I looked for the biaxial strain in the (001) plane at which the band gap of Ge2PNO (Cc) hits 2.128 eV (tolerance 0.020 eV), using PBEsol in VASP. Runs are only available at 0, +1.2, +2.4 and +3.6 %.

A first run at +3.6 % gives 1.989 eV. The value from the first run, at the edge of the available settings, is too low. That leaves one direction only, and +1.2 % gives 2.163 eV. With the target between the runs at +1.2 % and +3.6 %, the next run is at +2.4 %, giving 2.087 eV. The target of 2.128 eV lies between the results for +1.2 % and +2.4 %, which are adjacent settings, yet neither is within the tolerance. +1.2 % comes closest at 2.163 eV. Linear interpolation puts the crossing near +1.8 %.